## Picking from films with (11-20) faces by electron affinity

Among 14 films with (11-20) faces I want to find one with an electron affinity of 4.1 eV, within 0.1 eV. The electron affinity is computed with MS2 in VASP 6.6.1 for one candidate after another. These values rest on structures that had already been relaxed, using r2SCAN rather than the present method.

The table below lists the band gap of every candidate, taken from earlier calculations.

```
candidate         crystal structure             film  band gap (eV)
CsAsF6(11-20)                   R-3           11.1 Å          6.216
SiSn(11-20)                wurtzite  6.3 Å, H-capped          2.359
Al3Ga2Sb5(11-20)                R3m            8.7 Å          0.886
Si2GeSn(11-20)                  R3m  8.3 Å, H-capped          1.562
AlInAs2(11-20)                 P3m1            6.2 Å          1.120
MgPbSeS(11-20)                P-6m2            9.9 Å          1.234
MgCdSeS(11-20)                 P3m1            8.3 Å          2.539
CdHgSeS(11-20)                  R3m            8.5 Å          1.252
Pb2SeS(11-20)                  R-3m            8.6 Å          1.372
Cd2SeS(11-20)                  P3m1            4.2 Å          2.542
KBrO3(11-20)                    R3m           11.9 Å          4.409
MgZnTe2(11-20)                  R3m            8.8 Å          2.440
CdPbTeSe(11-20)                 R3m            8.5 Å          1.174
AlBPN(11-20)                   P3m1            6.3 Å          2.287
```

Among films with (11-20) faces, a larger band gap has mostly gone with a smaller electron affinity in earlier results, so I let that steer the search.

My first choice is MgCdSeS(11-20), with a result of 3.7 eV. The result is too low. The next candidate should have a smaller band gap, so I take Si2GeSn(11-20), with 1.562 eV, and obtain 3.3 eV. Contrary to what the rule of thumb suggests, Si2GeSn(11-20) is further from the target than before. The band gap alone does not settle the matter, so I go on. Since the value lies below the target, I choose a crystal with a smaller band gap. This is Al3Ga2Sb5(11-20) (0.886 eV), which gives 4.1 eV. This is close enough to the target of 4.1 eV, so I stop here with this crystal after three runs.